## What strain along [001] under uniaxial stress gives GaMo3 (Pm-3n) the wanted transverse strain

For GaMo3 (Pm-3n) I look for the strain along [001] under uniaxial stress that brings the transverse strain to 0.29 %, give or take 0.04 %, using r2SCAN in VASP. The settings available to me are -1.5, -0.75, +0.75 and +1.5 %, and no others.

Run 1, at −0.75 %, gives 0.18 %.

The last result is too low, and a crystal that is stretched in one direction usually shrinks across it. I therefore chose −1.5 % as the next setting. Result: 0.36 %. Between −1.5 % and −0.75 % there is no further setting to try. Their results bracket 0.29 %, but neither falls within the tolerance. I note −1.5 % as the closest, with 0.36 %, and a linear estimate of about −1.21 % for where 0.29 % would be reached.